Band gap of MoSe2 (P6_3/mmc) as a function of number of layers

Calculations with LDA in VASP 6.6.1 were used to determine the number of layers at which the band gap of MoSe2 (P6_3/mmc) reaches 1.030 eV, within 0.040 eV. All calculations were performed on structures previously relaxed with PBE+D3(BJ). No settings other than 1, 2, 3 and 4 layers were considered in the calculations.

First, a run at 1 layer is performed, giving 1.563 eV.

A value that was too high was obtained in the first run, which used one of the two extreme settings. The remaining candidates all lay on one side, and 2 layers was taken next. The result was 1.043 eV. This value lies within the tolerance, so the search was concluded after two runs.